This study searches for the biaxial strain in the (001) plane that brings the mean nearest-neighbour distance of AlB5N6 (Cm) to 1.572 Å, to within 0.001 Å, using LDA calculations in VASP 6.6.1. Runs can be performed at 0, +0.8, +1.6 and +2.4 %, and at no settings in between.

The search begins at 0 %, with a result of 1.567 Å. At this point the result is too low. It is known that stretching a crystal usually moves its atoms apart. This points the search toward +1.6 %, where the value is 1.574 Å. According to a straight line through the previous two runs, the target lies at about +1.14 %. At +0.8 %, the setting closest to this, the calculation gives 1.572 Å. That value is close enough to the target of 1.572 Å, and no further runs are needed.